At which biaxial strain in the (10-10) plane does HfRhGe (P-62m) have a density of 11.428 g/cm³, within 0.040 g/cm³? The calculations below, done with PET-OMat-S in UPET, answer this. The available settings for runs are -3, -1.5, 0, +1.5 and +3 %, and no others.

Run one, at 0 %: 11.807 g/cm³.

The value so far is too high. Since stretching a crystal usually lowers its density, the next run was +1.5 %, which gave 11.625 g/cm³.

The last two runs give a linear estimate of about +3.1 %. The next run is at +3 %, the nearest setting, and gives 11.448 g/cm³.

This lies within the tolerance of the target, which ends the search.